### Matching a target minimum direct gap within crystals of space group Imm2

The search covers 10 crystals of space group Imm2 for a minimum direct gap of 1.84 eV, within 0.04 eV. Each candidate is run separately with r2SCAN+D3(BJ) in GPAW. Before these calculations, the crystal structures had been relaxed with PBE. Already known for all candidates is the mean atomic mass:

```
candidate,mean atomic mass (u)
Al2GaAsP2,43
Mg3ZnO4,25
MgZn2TeS2,58
Al2Ga3As3P2,55
AlGa4P5,46
Zn2BeTeS2,55
AlGa2As3,65
Li3SiC2,12
GaIn2AsP2,73
Ga3AsP2,58
```

Since a higher mean atomic mass has mostly meant a smaller minimum direct gap for crystals of space group Imm2 in earlier results, the next candidate is picked by its mean atomic mass. First up is Al2GaAsP2, at 1.92 eV. This is too high. The next candidate should have a higher mean atomic mass. AlGa4P5, at 46 u, gives 2.07 eV. The result for AlGa4P5 moved away from the target, against the rule of thumb, so mean atomic mass is not all that counts. The search goes on. To come down, the next choice is Zn2BeTeS2, whose mean atomic mass of 55 u is higher. It gives 1.84 eV. This crystal fits the target, so the search stops here.